This search uses PBE in VASP 6.6.1 to find out at which shear strain between [001] and [110] the mean nearest-neighbour distance of VRu (CsCl type) comes to 2.557 Å, within 0.003 Å. Runs can be done only at 0, +1.8, +3.6 and +5.4 %, and at no other settings.

First up is 0 %, giving 2.602 Å. Run one used an extreme setting, and its value was too high. That leaves settings on one side only, and +1.8 % comes next, giving 2.580 Å. A straight line through the last two runs reaches the target at about +3.7 %. The nearest available setting is +3.6 %, which gives 2.558 Å. That is within tolerance of the target, so the search stops here after three runs.

Below is a summary of all runs, in the same order in which they were carried out.

| strain (%) | mean nearest-neighbour distance (Å) |
|---|---|
| 0 | 2.602 |
| 1.8 | 2.580 |
| 3.6 | 2.558 |